At which biaxial strain in the (100) plane does the density of BiI (C2/m) reach 6.699 g/cm³, within 0.006 g/cm³? This is answered with optB88-vdW calculations in SIESTA 5.4.2. Only the following settings can be run: -0.5, 0, +0.5 and +1 %.

A first calculation at 0 % gives 6.736 g/cm³.

Current value: too high. Because stretching a crystal usually lowers its density, the search moves toward +0.5 %. Result: 6.699 g/cm³. Since this lies within the tolerance, the setting is accepted and the search ends.